Among 16 crystals that contain zinc, we look for a formation energy of -0.290 eV/atom, within 0.050 eV/atom. The formation energy of each candidate is calculated in turn, with PBE+D3(BJ) in SIESTA. The following table gives the volume per atom for each candidate, as obtained in earlier calculations.

| candidate | structure | volume per atom (Å³) |
|---|---|---|
| ZnO | rock salt | 9.90 |
| Mg2ZnHgTe3Se | Pm | 30.29 |
| Mg2Zn2Te3Se | Pm | 28.87 |
| ZnIn2Se4 | Aem2 | 27.00 |
| ZnBi2Se4 | R-3m | 25.72 |
| Na2Zn2SeC | P4mm | 16.66 |
| MgZn6CdS8 | P-42m | 20.83 |
| Zn5Cd3S8 | Pm | 21.31 |
| ZnHg5S6 | Pm | 24.86 |
| Zn10TeSe8S | Cm | 22.79 |
| MgZnS10 | C2/m | 22.00 |
| ZnSe | wurtzite | 23.30 |
| MgZn6CdO8 | Cm | 12.65 |
| MgZnO2 | P3m1 | 12.11 |
| MgZnCd2Te4 | I-4 | 32.91 |
| ZnCdTe2 | R3m | 31.87 |

For crystals that contain zinc, earlier results give a useful rule: the volume per atom and the formation energy mostly rise together, so a larger volume per atom points to a higher formation energy. We let this guide the search. For Mg2Zn2Te3Se, our first candidate, the calculation gives -0.565 eV/atom. The result is below the target, so the next candidate should have a larger volume per atom. We take ZnCdTe2, whose volume per atom is 31.87 Å³, and get -0.255 eV/atom. So this crystal fits the target within the tolerance, and we stop here.